### Which biaxial strain in the (001) plane gives InAlN2 (Pmn2_1) the required mean nearest-neighbour distance

PET-MAD-S 1.6 calculations in UPET locate the biaxial strain in the (001) plane that gives InAlN2 (Pmn2_1) a mean nearest-neighbour distance of 1.9731 Å, within 0.0030 Å. We can run calculations only at -3, -1.5, 0, +1.5 and +3 %.

We start at +1.5 % and obtain 1.9598 Å. The current result is too low, and stretching a crystal usually moves its atoms apart. The search therefore tries +3 % next and obtains 1.9723 Å. That result meets the tolerance, and the search ends after two runs.